Which of 12 crystals of space group Cmm2 has a minimum direct gap of 2.2 eV, within 0.1 eV? To find out, the minimum direct gap is calculated with PBEsol in the unnamed plane-wave code for one candidate at a time. The table below lists the formation energy of each candidate, as known from earlier calculations.

| candidate | formation energy (eV/atom) |
|---|---|
| Zr2TiSiO8 | -3.11 |
| Hf2SiSnO8 | -2.78 |
| SiGe2PbO8 | -1.67 |
| ZrSiGe2O8 | -2.31 |
| Ba3ZrTi2O9 | -3.28 |
| Ti2SiSnO8 | -2.61 |
| V2MoO8 | -2.17 |
| Zr2SiSnO8 | -2.75 |
| Hf2SiGeO8 | -2.77 |
| Ta2MoO8 | -2.54 |
| Zn2Hg3Pb3Se8 | -0.30 |
| Zr2HfTiO8 | -3.36 |

Among crystals of space group Cmm2, a higher formation energy mostly goes with a smaller minimum direct gap, as earlier results show. This tells us which candidates to try first.

Starting with Ti2SiSnO8, we obtain a minimum direct gap of 1.6 eV. To raise the value, the next candidate is Ba3ZrTi2O9, with a lower formation energy, namely -3.28 eV/atom. Its result is 2.4 eV. If the value changed linearly with the formation energy, the target would lie at about -3.11 eV/atom. Of the candidates still open, Zr2TiSiO8 (-3.11 eV/atom) is the closest, and it gives 2.2 eV. With this value inside the tolerance, the search is complete after three runs, and this crystal is the one sought.